Tuning the density of Ta5NbSb2 (P-4m2) through the biaxial strain in the (001) plane

We determine, through calculations with PBE in CP2K, the biaxial strain in the (001) plane at which the density of Ta5NbSb2 (P-4m2) equals 14.203 g/cm³ within 0.040 g/cm³. Runs were possible at -2, -1, 0, +1 and +2 % and at no other settings, which limits the question to these points.

At 0 %, the initial run gives 13.826 g/cm³. The value so far was too low. Because stretching a crystal usually lowers its density, the next run used -2 %, which gave 14.217 g/cm³. The value is therefore acceptable, and the search concludes after two runs in total.